Using PBEsol in VASP 6.6.1, I searched for the strain along [0001] under uniaxial stress at which the calculated volume per atom of TaWCN (R3m) equals 10.74 Å³ to within 0.01 Å³. Calculations can be carried out only at the following settings: -3, -1.5, 0, +1.5 and +3 %.

I started the search at 0 %, which gave 10.67 Å³. It is known that stretching a crystal usually gives it more volume. As my value so far was too low, I moved to +3 %, where the calculation gave 10.82 Å³. A straight line through the last two runs reaches the target at about +1.4 %. The nearest available setting is +1.5 %, which gave 10.74 Å³. This lies within the tolerance around the target of 10.74 Å³, so I ended the search after three runs.

Below, each of the runs described above appears in the order in which I performed it.

```
strain (%)  volume per atom (Å³)
0                          10.67
3                          10.82
1.5                        10.74
```